## Locating a crystal with a given band gap among crystals that contain indium

In this exercise, the band gap of 14 crystals that contain indium is calculated one candidate at a time, using PW91 in FLEUR MaX-R8.1, until one comes within 0.06 eV of 3.33 eV. The crystal structures had been relaxed with LDA before these calculations were carried out.

The mean atomic mass needs no calculation, as it is known for all candidates. It is shown in the table below.

| candidate | mean atomic mass (u) |
|---|---|
| Y3InN4 (Cmmm) | 54.70 |
| La2GaInAg4 (R-3m) | 111.73 |
| Al3InN4 (Cmmm) | 31.47 |
| Sc3In2N5 (Immm) | 43.45 |
| GaInN2 (P-4m2) | 53.14 |
| InMo3S3 (P6_3/m) | 71.26 |
| GaInP2 (P-4m2) | 61.62 |
| GaInAs2 (P-4m2) | 83.60 |
| InMo3Te3 (P6_3/m) | 112.21 |
| InAg (P4/mmm) | 111.34 |
| Sc3InN4 (Cmmm) | 38.21 |
| YScInN3 (Imm2) | 48.45 |
| Al2GaInN4 (P3m1) | 36.82 |
| AlGaIn4As6 (P3m1) | 83.79 |

Among crystals that contain indium, a higher mean atomic mass has mostly gone with a smaller band gap in earlier results. This helps us decide which candidate to try. The first candidate is Sc3In2N5, whose band gap comes out at 1.02 eV. To bring the value up, we pick a crystal with a lower mean atomic mass: Al3InN4, at 31.47 u. This gives 3.33 eV. This is the crystal we were looking for, so the search stops here.